We search for the strain along [0001] under uniaxial stress that brings the mean nearest-neighbour distance of TiCo6SiGe5 (P6mm) to 2.4174 Å, allowing 0.0020 Å, using MACE-MPA-0 in MACE 0.3.16. Calculations can be done at -0.75, 0, +0.75 and +1.5 % only, which sets the resolution of the answer.

The first run, at 0 %, gives 2.4285 Å.

The current result is too high, and stretching a crystal usually moves its atoms apart. The search accordingly continues with −0.75 % and obtains 2.4168 Å.

This is within the tolerance, so the search stops here.